Target: an effective electron mass of 0.340 mₑ, within 0.020 mₑ, among 14 crystals that contain sulfur. Each candidate is calculated separately with LDA (VWN) in FLEUR. Lattice parameters and atomic positions come from an earlier relaxation with PBEsol. Values of the band gap from earlier calculations are given for each candidate in the table below.

| candidate | structure | band gap (eV) |
|---|---|---|
| Mg3ZnS2O2 | Cmmm | 2.125 |
| BaAgSF | P4/nmm | 1.377 |
| CsLaS2 | R-3m | 2.274 |
| KAuS | Cmcm | 1.833 |
| Zn5HgS6 | P3m1 | 0.827 |
| CdPbSeS | R3m | 0.444 |
| Zn5PbS6 | P3m1 | 0.485 |
| CdPb3Se2S2 | R3m | 0.379 |
| Sr3PbS4 | Pm-3m | 1.337 |
| Mg3SO2 | P-3m1 | 0.373 |
| SrS | rock salt | 2.228 |
| BaCuSF | P4/nmm | 1.460 |
| BeS | wurtzite | 3.410 |
| ZnCdSeS | Pmm2 | 0.768 |

Earlier results for crystals that contain sulfur show that those with a larger band gap mostly have a larger effective electron mass. This guides the choice of candidates. The search begins with ZnCdSeS, for which the calculated effective electron mass is 0.089 mₑ. Too low. Moving to a larger band gap, KAuS (1.833 eV) is calculated next and gives 0.439 mₑ. From the last two results, a linear estimate places the target at a band gap of about 1.532 eV. The candidate nearest to this is BaCuSF, with a band gap of 1.460 eV. It gives 0.488 mₑ. The result for BaCuSF moved away from the target, against the rule of thumb. The band gap is therefore not all that counts. The search continues. Since the result exceeds the target, the search turns to Zn5HgS6, whose band gap is smaller, at 0.827 eV. Its result is 0.136 mₑ. A straight line through the previous two results gives a band gap of about 1.194 eV for the target. Next is Sr3PbS4 (1.337 eV), the nearest remaining, with 0.177 mₑ. This is too low, so a crystal with a larger band gap is next: BaAgSF, with a band gap of 1.377 eV. It gives 0.340 mₑ. This is within the tolerance of the target, so this crystal is the one sought.